### Screening crystals of two elements for a chosen minimum direct gap

Goal: find, among 11 crystals of two elements, one with a minimum direct gap of 6.35 eV (±0.10 eV). Each candidate is calculated in turn with r2SCAN+D3(BJ) in VASP 6.6.1. Relaxation was done separately, with PBE+D3(BJ).

Each candidate's mean atomic mass is known in advance:

```
candidate	structure	mean atomic mass (u)
GeS2	I-42d	45.58
MgCl2	CdI2 type	31.74
CdCl2	P-4m2	61.10
SnS2	I4/m	60.94
P2Te3	Pnma	88.95
SnO2	CdI2 type	50.24
Sb2S3	Pnma	67.94
InTe	C2/m	121.21
SnS2	CdI2 type	60.94
SnSe2	CdI2 type	92.22
As2Se3	C2/m	77.35
```

For crystals of two elements, previous calculations show mean atomic mass and minimum direct gap mostly moving in opposite directions: a higher mean atomic mass, a smaller minimum direct gap. The choice follows from that. The first candidate is SnO2, with a minimum direct gap of 2.32 eV. Fell short. Next, MgCl2, whose mean atomic mass is lower at 31.74 u, gives 6.41 eV. That is the one, so no further candidates need to be checked.